Among 11 crystals that contain silicon, we seek one with a mean nearest-neighbour distance of 2.407 Å ± 0.010 Å, computing candidates in turn with PBEsol using GPAW.

The mean atomic mass, already known, is listed for each candidate:

```
candidate   structure  mean atomic mass (u)
Ni3Si5Sb         P3m1                 48.70
Cs2SiSnO4       P-3m1                 59.58
Co3PtSiS2        R-3m                 66.30
LuPtSi           Pnma                132.71
NiPtIr2Si4         Pm                 93.82
NiRu2Si2Ge     P4/mmm                 64.94
Si3C2            C2/m                 21.66
Si14GeSn           Cm                 36.53
TaWSi2Ge2        Cmmm                 94.37
SiGe3          Pmn2_1                 61.49
VCoSi           P-62m                 45.99
```

Among crystals that contain silicon, a higher mean atomic mass has mostly gone with a larger mean nearest-neighbour distance in earlier results, and this guides the search.

The calculation begins with Ni3Si5Sb and yields 2.338 Å. To raise the result, the next candidate has a higher mean atomic mass: Cs2SiSnO4 at 59.58 u, yielding 2.393 Å. From a straight line through the last two points, the target lies at a mean atomic mass near 62.35 u. We calculate SiGe3 (61.49 u) and obtain 2.405 Å. With this result, the crystal matching 2.407 Å is found.